We sought the thickness of a film with (100) faces at which the density of states near the Fermi level of TaVN2 (Imm2) reaches 0.799 states/eV per atom to within 0.020 states/eV per atom, using PBE calculations in SIESTA. Runs are available at 4.3, 5.7, 7.1 and 8.5 Å and at no other settings.

At 4.3 Å, the initial run gave a value of 1.089 states/eV per atom. An extreme setting was used for the first run, and its value exceeded the target. The remaining candidates therefore all lay to one side of it. Moving to 5.7 Å gave 0.812 states/eV per atom. With this value inside the tolerance, the search was concluded.